## Adjusting biaxial strain in the (010) plane to reach a target volume per atom for Mg2SiGeN4 (P2_1)

Which biaxial strain in the (010) plane gives Mg2SiGeN4 (P2_1) a volume per atom of 11.350 Å³, within 0.020 Å³? Each run is a PBEsol calculation in VASP. Runs are limited to -1, -0.5, 0, +0.5 and +1 %.

The first run, at +0.5 %, gives 11.269 Å³.

Current value: too low. It is known that stretching a crystal usually gives it more volume. This points to +1 % as the next setting, and it gives 11.345 Å³. This meets the target within the tolerance, and no further runs are needed.